In this example, the question is which of 12 crystals of space group P-3m1 has a maximum zone-centre phonon frequency without LO shift of 166 cm⁻¹, within 10 cm⁻¹. We calculate the maximum zone-centre phonon frequency without LO shift for one candidate at a time, using r2SCAN in GPAW. Before we start, let's look at the volume per atom of each candidate, as found in earlier calculations.

<table>
<tr><th>candidate</th><th>volume per atom (Å³)</th></tr>
<tr><td>GaAlAs2</td><td>18.7</td></tr>
<tr><td>SrCd2As2</td><td>25.8</td></tr>
<tr><td>NaAu3Se2</td><td>27.1</td></tr>
<tr><td>Cu3Pt2</td><td>15.1</td></tr>
<tr><td>SiGe</td><td>21.4</td></tr>
<tr><td>BaGa2H2</td><td>17.6</td></tr>
<tr><td>AlBAs2</td><td>15.3</td></tr>
<tr><td>Sn2PbSe3</td><td>27.9</td></tr>
<tr><td>Ga3Cu2</td><td>15.1</td></tr>
<tr><td>SiGe5</td><td>22.4</td></tr>
<tr><td>Sn2PbTe3</td><td>33.0</td></tr>
<tr><td>Sn2PbS3</td><td>25.2</td></tr>
</table>

Here a trend helps: among crystals of space group P-3m1, a larger volume per atom mostly goes with a lower maximum zone-centre phonon frequency without LO shift, according to earlier results. This guides which candidate to try next.

First on the list is SiGe5, which gives a maximum zone-centre phonon frequency without LO shift of 401 cm⁻¹. That is too high, so next is a crystal with a larger volume per atom: SrCd2As2, at 25.8 Å³. It gives 165 cm⁻¹. That value is close enough to the target of 166 cm⁻¹, and this crystal is the one the search was after. It took two runs.